## Finding the biaxial strain in the (110) plane at which GaN (zinc blende) reaches a set mean nearest-neighbour distance

For GaN (zinc blende), the biaxial strain in the (110) plane is sought that brings the mean nearest-neighbour distance to 1.9252 Å, within 0.0020 Å, using r2SCAN calculations in VASP. The accessible settings are limited to -3, -2, -1 and 0 %.

A first calculation at 0 % returns 1.9512 Å. The value so far is too high. Since stretching a crystal usually moves its atoms apart, the next run uses −2 %, which gives 1.9257 Å. This matches the target within the tolerance. The search ends here, after two runs.